**Ta2SO4 (C2/m): finding the pressure that gives a chosen mean nearest-neighbour distance**

At what pressure does the mean nearest-neighbour distance of Ta2SO4 (C2/m) reach 1.9562 Å, within 0.0010 Å? Calculations with PBEsol in VASP answer this question. Calculations can be run only at the settings 0, 1.5, 3 and 6 GPa.

The first run, at 0 GPa, gives 1.9709 Å.

The current value is too high. Since pressure usually brings the atoms closer together, the setting should move accordingly. The next run uses 3 GPa. Its value is 1.9563 Å.

This lies within the tolerance. The search ends here.